This part concerns TaC (rock salt). Using PBEsol calculations in GPAW, I search for the strain along [111] under uniaxial stress at which its volume per atom is 10.83 Å³, give or take 0.01 Å³. My runs are restricted to -3, -2, -1 and 0 %.

At 0 % I get 10.97 Å³.
The value so far was too high. Since stretching a crystal usually gives it more volume, I moved to -1 %, on the side this points to, and obtained 10.92 Å³.
From a straight line through the two most recent points, the target should be near -2.8 %. Running at -3 %, the closest available setting, gives 10.83 Å³.
This is within the tolerance, so I stopped the search after three runs.